Choosing the pressure for a set minimum direct gap in H10C14SNO (P2_1/c)

At which pressure does the minimum direct gap of H10C14SNO (P2_1/c) reach 1.300 eV, within 0.004 eV? Calculations with SOGGA in VASP 6.6.1 answer this. The geometries come from an earlier relaxation with r2SCAN+D3(BJ). The available settings are limited to 0, 0.5, 1, 1.5 and 2 GPa.

At 2 GPa, the first calculation gives 1.242 eV. The first run used a setting at one end of the range. Its value was too low. Only settings on one side remain. The next run uses 1.5 GPa. It gives 1.263 eV. Joined by a straight line, the last two runs reach the target at about 0.62 GPa. So the next run is at 0.5 GPa, the nearest setting available. It gives 1.300 eV. This is within the tolerance. The search ends.